# Search over strain along [001] under uniaxial stress for a target minimum direct gap of Pb8Te3Se3S2 (Pmm2)

Calculations with PBE in VASP are used to find the strain along [001] under uniaxial stress at which the minimum direct gap of Pb8Te3Se3S2 (Pmm2) comes to 0.59 eV, within 0.01 eV. The runs are limited to -1, 0, +1 and +2 %, and no other settings can be calculated.

A first run was made at 0 %, giving 0.66 eV.

The result is too high. Since one run does not show which way to go, a second run was made at +2 %, giving 0.75 eV.

A straight line through the last two runs reaches the target at about -1.6 %. The nearest available setting, -1 %, was run next and gave 0.58 eV.

The tolerance is met, so the search is ended here.